The task is to find, among 8 crystals that contain lead, a crystal whose minimum direct gap is 0.5 eV within 0.1 eV. We use WC in SIESTA and calculate one candidate after the other. The structures used here come from an earlier relaxation with PBEsol. The following table gives the known mean atomic mass for each candidate.

| candidate | structure | mean atomic mass (u) |
|---|---|---|
| CdPb5Te6 | C2/m | 160 |
| TiPb3O5 | I4/mcm | 83 |
| Pb2TeS | C2/m | 144 |
| PbAsO3 | Fm-3m | 66 |
| CdPb5Se6 | C2/m | 135 |
| HfAl2PbO6 | I-42m | 54 |
| CdPb5S6 | C2/m | 112 |
| GePb3O5 | I4/mcm | 86 |

For crystals that contain lead, a higher mean atomic mass mostly goes with a smaller minimum direct gap, according to earlier results. This helps us decide which candidate to try.

We start with PbAsO3. Its minimum direct gap is 1.0 eV. We need a lower result, which points to a higher mean atomic mass. GePb3O5, with 86 u, gives 1.8 eV. The result for GePb3O5 is further off, although the rule of thumb said otherwise. This shows that the mean atomic mass does not tell the whole story. We go on. We need a lower result, which points to a higher mean atomic mass. Pb2TeS, with 144 u, gives 0.5 eV. That is close enough to the target of 0.5 eV, so the search ends with this crystal after three runs.